At which biaxial strain in the (001) plane does the density of Ni3PdSi4 (Pm) come to 6.494 g/cm³? The tolerance is 0.008 g/cm³. Runs are done with PBEsol in Quantum ESPRESSO 7.5. The available settings are -0.75, 0, +0.75 and +1.5 %. No others can be run.

The search starts at 0 %, which gives 6.542 g/cm³. Stretching a crystal usually lowers its density. The value so far is too high. So +1.5 % is tried next. It gives 6.444 g/cm³. A straight line through the last two runs reaches the target at about +0.73 %. The nearest available setting is +0.75 %. It gives 6.492 g/cm³. The value is within the tolerance. The target was 6.494 g/cm³. Runs made: three runs.